Task: find the biaxial strain in the (11-20) plane that gave ScAl2GaO6 (R3) a minimum direct gap of 4.40 eV, to within 0.02 eV. The calculations were done with PBE in VASP 6.6.1. The available settings were -1.6, -0.8, 0, +0.8 and +1.6 %, and no calculations were made between or beyond them.

We began at +1.6 % and obtained 4.27 eV. With the first run at the end of the available range and its result too low, every remaining candidate lay on one side. We took 0 % next and obtained 4.51 eV. From the last two runs, a linear estimate put the target at about +0.73 %. The nearest setting we could use was +0.8 %. It gave 4.41 eV. The search was finished after three runs: at +0.8 %, the value came to 4.41 eV.

The following table summarises the runs in the order in which they were done.

```json
[
  {"strain (%)": 1.6, "minimum direct gap (eV)": 4.27},
  {"strain (%)": 0, "minimum direct gap (eV)": 4.51},
  {"strain (%)": 0.8, "minimum direct gap (eV)": 4.41}
]
```